# Locating the share of Sn replaced by Ge at which Si7Sn (Cm) reaches a set mean nearest-neighbour distance

For Si7Sn (Cm), which share of Sn replaced by Ge brings the mean nearest-neighbour distance to 2.3531 Å, within 0.0010 Å? Each trial is a PBEsol calculation in VASP. The available settings are 0, 33.3, 66.7 and 100 %. There are no runs at any other setting.

We start at 0 %. That gives 2.3770 Å. We started at one end of the settings and landed too high. So the search continues on the only side left, with 33.3 %, giving 2.3676 Å.

A linear estimate from the last two runs gives about 85 %. The closest available setting is 100 %, and it gives 2.3526 Å. That meets the target of 2.3531 Å within the tolerance, which ends the search.